PET-OMAD-S calculations in UPET are used to find the strain along [110] under uniaxial stress at which ZrO2 (P4_2/nmc) has a volume per atom of 11.157 Å³, to within 0.010 Å³. Runs are limited to -0.75, 0, +0.75 and +1.5 %.

The first run, at 0 %, gives 11.082 Å³. Current value: too low. It is known that stretching a crystal usually gives it more volume. This points to +1.5 % as the next setting, and it gives 11.184 Å³. Between 0 % and +1.5 % the result crosses the target. Trying +0.75 %: 11.132 Å³. No available setting is within the tolerance. Between the neighbouring settings +0.75 % and +1.5 % the result passes 11.157 Å³, but neither value is near enough. +0.75 % is closer and gives 11.132 Å³. Drawing a straight line between the two results gives about +1.11 % as the crossing point.